The following runs, performed with PBEsol in GPAW 26.7.0, seek the pressure that brings the lattice parameter a of FeCl3 (ReO3 type) to 4.63 Å, with a tolerance of 0.01 Å. Calculations are available only at the following settings: 0, 2, 4, 6 and 8 GPa.

A first calculation at 0 GPa returns 4.68 Å. So far the result is too high. It is known that pressure usually shortens the lattice parameters. The search therefore moves to 2 GPa, which yields 4.63 Å. The result is within the tolerance, so no further run is needed. In total, two runs were made.